A volume per atom of 10.515 Å³, within 0.020 Å³, was sought for Rh5B4 (P6_3/mmc) by varying the biaxial strain in the (10-10) plane. All runs were performed with PBEsol in Quantum ESPRESSO 7.5. Runs are restricted to the settings -1.2, 0, +1.2 and +2.4 %.

The first run, at +1.2 %, gave 10.719 Å³. Because stretching a crystal usually gives it more volume, a value that is too high indicates on which side the next setting should lie. Accordingly, -1.2 % was tried, with a result of 10.513 Å³. The target of 10.515 Å³ was thus met within the tolerance, and no further runs were made. Interpolation between the runs places exactly 10.515 Å³ at about -1.18 %.